The task is to find a crystal with a lattice parameter c of 5.1879 Å, within 0.0800 Å. There are 11 crystals with the wurtzite structure to choose from. We calculate them one by one with PBEsol+D3 in SIESTA.

The mean atomic mass is already known for every candidate. The table lists it.

```
candidate  mean atomic mass (u)
MgTe                         76
AlN                          20
InN                          64
ZnTe                         96
AlAs                         51
ZnS                          49
CdS                          72
AlSb                         74
ZnO                          41
GaN                          42
ZnSe                         72
```

We choose the next candidate with a rule from earlier results. For crystals with the wurtzite structure, the lattice parameter c is mostly larger when the mean atomic mass is higher.

The first candidate is ZnTe. Its lattice parameter c comes out as 6.9229 Å. This lies above the target. So we move to a lower mean atomic mass. AlAs has 51 u and gives 6.5965 Å. This is too high. So we pick a crystal with a lower mean atomic mass: AlN, with 20 u. It gives 4.9835 Å. This is too low. So we pick a crystal with a higher mean atomic mass: GaN, with 42 u. It gives 5.1937 Å. So this is the crystal we were looking for.